Goal: find the pressure that gives Zr3C2 (P6_3/mmc) a lattice parameter a of 3.284 Å, to within 0.003 Å. Each run is a PBEsol calculation in VASP. The search is limited to 0, 2, 4 and 8 GPa. Runs at other settings are not possible.

The first run, at 0 GPa, gives 3.298 Å. So far the result is too high. We know that pressure usually shortens the lattice parameters. This points to 4 GPa, which gives 3.271 Å. A linear estimate from the last two runs points to about 2.1 GPa. We run the nearest setting, 2 GPa, and get 3.284 Å. The value is close enough. The search ends after three runs.